The question was which of 11 crystals that contain hafnium had a bulk modulus of 232.00 GPa, within 5.00 GPa. We calculated the bulk modulus one candidate at a time, with PET-MAD-S 1.6 in UPET 0.3.1. We started from earlier results. The table gives the formation energy for each candidate.

```
candidate	formation energy (eV/atom)
Hf4TiN5 (I4/mmm)	-1.916
HfWN2 (P-6)	-1.067
Hf3AlC (Cmcm)	-0.672
HfWN (Cm)	-0.862
ZrHf5CN5 (Cm)	-1.828
HfTiN2 (R3m)	-1.658
ZrHf3Re8 (P3m1)	-0.437
Hf3Ti2MoN6 (P-62m)	-1.677
HfTi3CN3 (R3m)	-1.757
HfTi7Si8 (Pm)	-0.801
HfTiV2Si4 (Pmmm)	-0.329
```

For crystals that contain hafnium, earlier data linked formation energy and bulk modulus. A higher formation energy mostly came with a lower bulk modulus. That guided which candidate we tried.

1. A first calculation on HfTiN2 gave a bulk modulus of 187.04 GPa.
2. That was too low. So a crystal with a lower formation energy came next: ZrHf5CN5, with −1.828 eV/atom. It gave 222.53 GPa.
3. The linear estimate gave a formation energy of about −1.873 eV/atom. Hf4TiN5, at −1.916 eV/atom, was the nearest candidate left. Its result was 230.27 GPa.

This was the crystal we were looking for. The search stopped.